Calculations with PBEsol, carried out in VASP, are used to find the thickness of a film with (110) faces that brings the band gap of MgO (rock salt) to 2.188 eV, within 0.006 eV. Of all possible settings, only 4.5, 10.4, 16.4 and 22.3 Å are covered by calculations.

The search begins at 16.4 Å, with a result of 2.171 eV. This is too low. A single run does not show which way to go, so a second run is made at 4.5 Å. It gives 1.296 eV. The direction was wrong. At 22.3 Å, on the other side, the result is 2.185 eV. That result meets the target of 2.188 eV within the tolerance, so no further runs are needed.